The target is a formation energy of -1.2839 eV/atom for Hf3Si3N8 (R3), within 0.0030 eV/atom, and the setting to be found is the share of Hf replaced by Zr. All runs use PBEsol in Quantum ESPRESSO 7.5. Runs are possible at 0, 33.3, 66.7 and 100 % and at no other setting.

At 0 %, the first calculation gives -1.2937 eV/atom. The starting setting sat at the edge of what is available, and the value it produced is too low. That leaves only settings on one side. Running 33.3 % next gives -1.2773 eV/atom. The target of -1.2839 eV/atom falls between the results of neighbouring settings 0 % and 33.3 %. Neither of these is within the tolerance, and there is no setting in between, so the search stops here. The closer of the two is 33.3 %, with -1.2773 eV/atom. On a straight line between the two results, -1.2839 eV/atom would be reached at about 20 %.